At which pressure does the mean nearest-neighbour distance of ZrSi2O6 (C222) come to 1.634 Å, within 0.001 Å? We answer this with r2SCAN calculations in VASP. We can only run the calculation at 0, 1.5, 3, 4.5 and 6 GPa.

At 0 GPa, the first run gives 1.653 Å. So far the result is too high. We know that pressure usually brings the atoms closer together, and that points the search toward 3 GPa. The run with 3 GPa gave 1.643 Å. The linear estimate from the last two runs is about 5.7 GPa. The nearest setting we can use is 6 GPa, and it gives 1.634 Å. That is within the tolerance, so the search stops here.